At which biaxial strain in the (001) plane does the band gap of Al4Ga2AsP5 (Cm) come to 1.33 eV, within 0.01 eV? LDA calculations in GPAW 26.7.0 were used to find out. All calculations used structures previously relaxed at the r2SCAN level. Only the settings 0, +1, +2 and +3 % were available for runs.

A first calculation at 0 % returned 1.36 eV. Since the first run was already at the limit of the range and gave too high a value, the remaining settings all lay in one direction. +1 % was selected next. Result: 1.33 eV. The tolerance was met, and the search ended here.